Among 12 crystals of space group I-4m2, one is to be found whose transverse speed of sound equals 3.01 km/s within a tolerance of 0.08 km/s. The candidates are calculated one after another, with PBEsol in SIESTA 5.4.2. The search is guided by the mean atomic mass, which is known for each candidate and given in the table below.

```
candidate   mean atomic mass (u)
AlGa2P3                    43.23
AlGa2As3                   65.20
MnAuSb                    124.56
In5As2N3                   76.60
In3AsP2                    80.22
AlIn2P3                    58.26
Mg2Cd3TeS4                 64.17
Al3As2P                    43.63
Mg7Se2S5                   34.88
Mg3Hg2Se5                  86.90
Mg3Hg2Te5                 111.21
Zn2Cd3TeS4                 72.38
```

For crystals of space group I-4m2, earlier results indicate that the transverse speed of sound is mostly lower where the mean atomic mass is higher. This trend is used in choosing the next candidate.

The first candidate chosen is Mg3Hg2Se5. Its transverse speed of sound is calculated as 1.61 km/s. This is too low, so a crystal with a lower mean atomic mass is taken next: AlGa2P3, whose mean atomic mass is 43.23 u. It gives 3.77 km/s. A straight line through the last two results puts the target at a mean atomic mass of about 58.60 u. Of the remaining candidates, AlIn2P3 comes nearest (58.26 u), and it gives 2.98 km/s. This crystal meets the target within the tolerance, and no further candidates are examined after three runs.